**Finding a target formation energy among crystals of space group C2/m**

This memo tracks a search through 13 crystals of space group C2/m for a formation energy of -2.3222 eV/atom, within 0.1000 eV/atom. Each candidate is run separately with PBE in VASP 6.6.1. Earlier calculations give the following mean nearest-neighbour distance for each candidate.

```
candidate,mean nearest-neighbour distance (Å)
Al5InN6,2.0156
TiIn6W,2.9728
Ti4AlN5,2.0672
TiNb3Se8,2.5527
Hf6CN5,2.2559
Mn3NiTe4,2.7644
Ga3Ge,2.7229
AgPTe3,2.6261
Zr3Hf2O10,2.1989
CoPd,2.5376
MgZnSiO4,1.7907
GeSn3O8,1.9903
CuAu4,2.7261
```

Earlier results for crystals of space group C2/m show that a larger mean nearest-neighbour distance mostly goes with a higher formation energy. We use that to guide the choice. The first candidate is CuAu4, and its formation energy comes out at -0.0156 eV/atom. Since the value is too high, we try GeSn3O8, which has a smaller mean nearest-neighbour distance of 1.9903 Å. Result: -1.6097 eV/atom. That is too high, so we move to a crystal with a smaller mean nearest-neighbour distance: MgZnSiO4, at 1.7907 Å. It gives -2.3372 eV/atom. That matches the target of -2.3222 eV/atom, and the search ends with this crystal.